Goal for CoNiMo2Si8 (P2/m): find the pressure at which its volume per atom reaches 14.13 Å³, within 0.05 Å³. We calculate this with PBE in VASP. The available settings are limited to 0, 4, 8 and 12 GPa, and the answer must be sought among these.

First run at 8 GPa: 13.81 Å³.

With the value too low and knowing that pressure lowers the volume per atom, we step over to 4 GPa. That run gives 14.10 Å³. That is within the tolerance, so the search stops here after two runs.